Biaxial strain in the (001) plane required for a target mean nearest-neighbour distance in CsPbI3 (P4/mbm)

Target: a mean nearest-neighbour distance of 3.3533 Å for CsPbI3 (P4/mbm), within 0.0030 Å. Variable: biaxial strain in the (001) plane. Method: PET-MAD-S 1.6 in UPET 0.3.1. Runs are available only at -4.5, -3, -1.5 and 0 %.

The search begins at -1.5 %, with a result of 3.3319 Å.

The result so far is too low, and stretching a crystal usually moves its atoms apart. This points to 0 %, which gives 3.3527 Å. This meets the target of 3.3533 Å within tolerance, so no further runs are needed.